The question is at which strain along [001] under uniaxial stress the volume per atom of Ga2O3 (C2/m) reaches 10.58 Å³, within 0.01 Å³. I answered it with PBEsol calculations in VASP. You can't pick an arbitrary value here. Runs are possible only at -1.5, -0.75, 0, +0.75 and +1.5 %.

A first calculation at −0.75 % comes out at 10.55 Å³. The value so far is too low. Since stretching a crystal usually gives it more volume, the next setting to try is 0 %, and that gives 10.58 Å³. That is within the tolerance, so the search stops here.